# Search over biaxial strain in the (10-10) plane for a target band gap of SiGe5N8 (R-3m)

Using VASP with mBJ, we change the biaxial strain in the (10-10) plane for SiGe5N8 (R-3m) until its band gap lies within 0.03 eV of 3.08 eV. The calculations use structures relaxed previously with PBEsol. Calculations are limited to the settings -2, -1, 0, +1 and +2 %.

At +1 %, the first result is 3.33 eV.

That is too high, and one run does not show which way to go, so a second run follows at −1 %: 3.57 eV.

A straight line through the last two results points to roughly +3.1 %. We take +2 %, the nearest setting available, and get 3.08 eV.

That meets the target 3.08 eV within the tolerance. Search complete after three runs.

All runs described above appear below in the order in which they were carried out.

```
strain (%)  band gap (eV)
1                    3.33
−1                   3.57
2                    3.08
```